Candidates from crystals of space group Imm2 with a required maximum zone-centre phonon frequency without LO shift

We look for a crystal among 13 crystals of space group Imm2 whose maximum zone-centre phonon frequency without LO shift is 297.46 cm⁻¹, to within 10.00 cm⁻¹. Each candidate is calculated in turn with SevenNet-0, using SevenNet 0.13.0. The following table lists the bulk modulus of each candidate, taken from earlier calculations.

| candidate | bulk modulus (GPa) |
|---|---|
| TaMoN2 | 318.5 |
| SrCaCdPt2 | 68.7 |
| BaSrRu2O6 | 143.2 |
| Cd3Cu4O7 | 88.9 |
| Nb2SiS | 116.0 |
| Zn4Cd3O7 | 114.2 |
| TaNb3N4 | 304.6 |
| GaIn2Sb3 | 37.3 |
| AlGa3InP5 | 72.4 |
| AlGaIn3P5 | 64.6 |
| NaLaSn2O6 | 134.1 |
| HfTiRuN3 | 232.1 |
| YScInN3 | 165.8 |

Earlier results for crystals of space group Imm2 show that those with a higher bulk modulus mostly have a higher maximum zone-centre phonon frequency without LO shift. This guides the choice of the next candidate.

Starting with BaSrRu2O6, we obtain a maximum zone-centre phonon frequency without LO shift of 517.90 cm⁻¹. This is too high, so a crystal with a lower bulk modulus is next: GaIn2Sb3, whose bulk modulus is 37.3 GPa. It gives 169.94 cm⁻¹. A straight line through the last two results places the target at a bulk modulus of about 76.1 GPa. The closest remaining candidate is AlGa3InP5 (72.4 GPa), which gives 392.31 cm⁻¹. From a linear estimate through the last two results, the target lies near a bulk modulus of 57.4 GPa. The closest remaining candidate is AlGaIn3P5, at 64.6 GPa, which gives 386.79 cm⁻¹. The search ends here without a match. Based on the results so far and the rule that guided the search, the wanted crystal should have a bulk modulus between 37.3 GPa and 64.6 GPa, but none of the untried candidates falls in that range. The closest result came from AlGaIn3P5, at 386.79 cm⁻¹.